From 14 crystals that contain tungsten, find one with a volume per atom of 18.0 Å³, to within 0.6 Å³. Candidates are calculated singly with optB86b-vdW in VASP.

For all candidates, the mean atomic mass is given below:

| candidate | mean atomic mass (u) |
|---|---|
| Al5RhW2 (P4/mmm) | 75.7 |
| WS2 (P6_3/mmc) | 82.7 |
| NbWTe4 (P-6m2) | 131.2 |
| W3Mo2 (R-3m) | 148.7 |
| WTe2 (P6_3/mmc) | 146.3 |
| WSe2 (P6_3/mmc) | 113.9 |
| AlWCN (P3m1) | 59.2 |
| WMo3Te8 (P-6m2) | 124.4 |
| TiWPC (P-6m2) | 68.7 |
| VW2Si6 (Fmmm) | 65.2 |
| TiWN2 (P4/mmm) | 64.9 |
| ReWS4 (P-3m1) | 83.0 |
| TiTaAl5W (P4/mmm) | 68.4 |
| V2W3C5 (P-6m2) | 71.3 |

Guide for the choice: in earlier results for crystals that contain tungsten, the volume per atom is mostly larger where the mean atomic mass is higher.

First comes Al5RhW2. Its volume per atom is 14.9 Å³.

That is too low, so a crystal with a higher mean atomic mass comes next: ReWS4, with a mean atomic mass of 83.0 u. It gives 17.8 Å³.

This is the crystal that was looked for, so the search ends here.